## Searching crystals of two elements for a target density

The question is which of 9 crystals of two elements has a density of 7.62 g/cm³, within 0.50 g/cm³. We calculate the density one candidate at a time with SCAN in VASP. For reference, the known values of mean atomic mass are:

| candidate | structure | mean atomic mass (u) |
|---|---|---|
| SrO | rock salt | 51.8 |
| ZrO2 | I4_1/amd | 41.1 |
| AgPb | P4/mmm | 157.5 |
| LaSe | rock salt | 108.9 |
| HgSe | wurtzite | 139.8 |
| SrHg | CsCl type | 144.1 |
| PtRh | R-3m | 149.0 |
| Pt3Ge | Cu3Au type | 164.5 |
| TiGa | P4/nmm | 58.8 |

The choice is guided by earlier results for crystals of two elements, where a higher mean atomic mass usually came with a higher density. First up is PtRh, with a density of 17.47 g/cm³. Since the value is too high, we try TiGa, which has a lower mean atomic mass of 58.8 u. Result: 6.08 g/cm³. Below target, so on to HgSe, where the mean atomic mass is higher (139.8 u). It gives 7.96 g/cm³. This crystal fits the requirement, which wraps up the search after three runs.